# Finding the biaxial strain in the (001) plane that gives Be2C (antifluorite) a chosen Poisson's ratio

This example asks at which biaxial strain in the (001) plane the Poisson's ratio of Be2C (antifluorite) equals 0.088, to within 0.001. We answer it by calculations in Quantum ESPRESSO 7.5 with PBEsol. Calculations are available only at the following settings: -1.6, -0.8, 0, +0.8 and +1.6 %.

Our starting point is 0 %, which gives 0.084.

Too low, then. One result alone does not show the direction, so the next run is at -1.6 %. The result is 0.095.

If we draw a straight line through the last two results, it meets the target near -0.58 %. We run at -0.8 %, the closest setting available, and obtain 0.090.

Neither -0.8 % nor 0 % reaches 0.088 within the tolerance, although the target lies between their results and no setting lies between them. We therefore report -0.8 %, with 0.090, as the closest. Linear interpolation suggests the target would be met at about -0.53 %.

The following table gathers every run from this section, in the order in which it was performed.

```
strain (%)  Poisson's ratio
0                     0.084
-1.6                  0.095
-0.8                  0.090
```